At which biaxial strain in the (001) plane does the minimum direct gap of BiBrO (P4/nmm) reach 2.535 eV, within 0.010 eV? This is determined by calculations with r2SCAN in GPAW. Prior to these calculations, all structures had been relaxed with PBE+D3(BJ). Runs are possible only at the following settings: 0, +0.8, +1.6 and +2.4 %.

The search begins at 0 %, which gives 2.743 eV. +1.6 % was chosen next, because the first run, made at one end of the range, had given a value that was too high and left settings on only one side. It gave 2.542 eV. The value is within the tolerance, and the search was stopped here, after two runs.